This section searches for the strain along [001] under uniaxial stress at which Mn2TeSe (P4/mmm) has a transverse strain of 0.78 %, within 0.07 %. The runs use r2SCAN in GPAW. The data set covers -3, -1.5, +1.5 and +3 % and no intermediate settings.

The search opens with a run at +1.5 %, which gives -0.33 %. So far the result is too low, and a crystal that is stretched in one direction usually shrinks across it. This points to -3 % as the next setting. It gives 0.76 %. That result is close enough to 0.78 %, and the search stops after two runs.